Target: a mean nearest-neighbour distance of 2.0191 Å for SnO2 (I4_1/amd), within 0.0007 Å, set by strain along [110] under uniaxial stress. Runs use rigid-ion Morse in LAMMPS. Calculations are available only at -3, -2, -1 and 0 %.

At 0 %, the first result is 2.0295 Å. With the value too high and given that stretching a crystal usually moves its atoms apart, the next run uses −1 %. It gives 2.0252 Å. A linear estimate from the last two runs puts the target near −2.4 %. The closest setting available is −2 %, which gives 2.0213 Å. The last two runs, joined by a straight line, reach the target at about −2.6 %. The run at −3 %, the nearest setting, yields 2.0176 Å. The search ends without a match. Settings −3 % and −2 % are neighbours whose results bracket 2.0191 Å, yet both fall outside the tolerance. Closest is −3 %, at 2.0176 Å, and a straight line between the two results meets the target near −2.6 %.